We want the volume per atom of BaTi2PbO6 (Amm2) to come to 12.85 Å³, within 0.01 Å³, and ask which strain along [010] under uniaxial stress achieves this. The answer comes from r2SCAN calculations in VASP. Only the settings 0, +0.8, +1.6 and +2.4 % are open to calculation, and no values in between can be tried.

Starting at 0 %, we find 12.77 Å³. So far the value is too low. Physics gives a clear hint here: stretching a crystal usually gives it more volume. Following that hint, we move to +1.6 % and obtain 12.92 Å³.

A linear estimate from the last two runs puts the target near +0.85 %. The nearest setting we can use is +0.8 %, and it gives 12.85 Å³. This is within the tolerance, and the search ends here after three runs.